The aim was to identify the strain along [001] under uniaxial stress at which TiPd3 (Cu3Au type) has a uniaxial stress of 2.245 GPa, within 0.300 GPa. To this end, LDA calculations were carried out with Quantum ESPRESSO 7.5. Runs can be performed only at the settings -1.6, -0.8, +0.8 and +1.6 %, and no intermediate values are accessible.

The first calculation, performed at +1.6 %, yielded 3.343 GPa. The value obtained so far was too high. Since more stretching needs more tensile stress, the search moved to +0.8 %, which gave 1.628 GPa. No setting was found that meets the tolerance. The results for +0.8 % and +1.6 %, two neighbouring settings, lie on either side of 2.245 GPa. With 1.628 GPa, +0.8 % comes closest. Interpolating linearly between the two results gives an estimate of about +1.09 %.